**Locating the biaxial strain in the (0001) plane at which GaInO3 (R-3) reached the desired mean nearest-neighbour distance**

The search concerned GaInO3 (R-3): at which biaxial strain in the (0001) plane would its mean nearest-neighbour distance be 2.0210 Å, within 0.0020 Å? It was carried out with PBE in the unnamed code. No settings other than -2, -1, 0, +1 and +2 % could be used for the runs.

The value obtained in the first run, at 0 %, was 2.0100 Å.
The value obtained so far was too low. Since stretching a crystal usually moves its atoms apart, the next run used +2 %, which gave 2.0320 Å.
A linear estimate from the last two runs placed the target near +1.0 %. The run was made at the nearest available setting, +1 %, and gave 2.0208 Å.
With this value inside the tolerance, the search was complete after three runs.